The aim is a volume per atom of 26.188 Å³ for Na5I2Cl3 (C2/m), within 0.030 Å³, and the biaxial strain in the (001) plane needed for it is determined by calculation (PET-OMAD-S, UPET). Only the settings -1, -0.5, 0, +0.5 and +1 % are available for the runs.

A first run was made at 0 %, giving 26.421 Å³. The value obtained so far is too high. Since stretching a crystal usually gives it more volume, the next run is made with -1 %, which gives 26.107 Å³.

The target lies between the results at -1 % and 0 %, so -0.5 % was tried next. It gave 26.239 Å³. The search is concluded without a suitable setting being found. The target, 26.188 Å³, falls between the results for -1 % and -0.5 %, but both lie outside the tolerance. The best result is 26.239 Å³, obtained with -0.5 %, and the target would be reached at about -0.69 % by linear interpolation.